# A target band gap among crystals that contain tin

To find which of 9 crystals that contain tin has a band gap of 2.568 eV within 0.100 eV, we run WC calculations in PySCF, one candidate at a time. All calculations start from structures that had already been relaxed with PBE.

The mean atomic mass is already known for each candidate and is listed below.

```
candidate    structure  mean atomic mass (u)
BaAg2SnS4         I222                  75.0
ZrSnPb2O6          R3m                  72.0
SnSiO4           F-43m                  35.1
SiSn         rock salt                  73.4
Ba2TiSnO6        Fm-3m                  53.7
HfSnO4           P-4m2                  60.2
Si3Ge4Sn         P-43m                  61.7
GeSn       zinc blende                  95.7
Cu3Sn         P6_3/mmc                  77.3
```

Earlier results for crystals that contain tin show that those with a higher mean atomic mass mostly have a smaller band gap, which helps guide the choice here.

1. The search opens with BaAg2SnS4, and its band gap is 0.333 eV.
2. The value falls short, so we move to Ba2TiSnO6, with a lower mean atomic mass of 53.7 u, and obtain 2.578 eV.

It therefore matches the target of 2.568 eV, and the search is complete.